Matching a desired ionisation energy within a set of single layers

Which of 9 single layers reaches an ionisation energy of 7.37 eV, within 0.10 eV? To answer this, I computed the ionisation energy of one candidate at a time with HSE06@PBE in GPAW. I took the crystal structures from earlier relaxations performed with PBEsol. From earlier calculations, I compiled the band gap of all candidates, as listed below.

```
candidate    band gap (eV)
Bi6Te6Se2S             1.4
W3MoO8                 2.1
TaHgSeS2               2.4
ZrHf2Se2S4             1.6
ZrTe2O8                4.7
Hf4SeS7                1.9
Mg2Cd2I5Cl3            3.1
GaClO                  2.4
CdGeCl6                4.0
```

For single layers, previous results indicate that the ionisation energy is mostly higher when the band gap is larger. This guided my selection.

The search opened with TaHgSeS2, which yielded 6.61 eV. With the result too low, I selected Mg2Cd2I5Cl3, which has a larger band gap of 3.1 eV. It yielded 6.65 eV. The result lies below the target, which calls for a larger band gap. I took CdGeCl6, at 4.0 eV, and its calculation gave 8.68 eV. The search did not yield a crystal with the target value of 7.37 eV. From the trend in my results and the rule I followed, the band gap of such a crystal should lie between 3.1 eV and 4.0 eV, but no candidate that I have not yet computed falls there. The closest was Mg2Cd2I5Cl3, with 6.65 eV.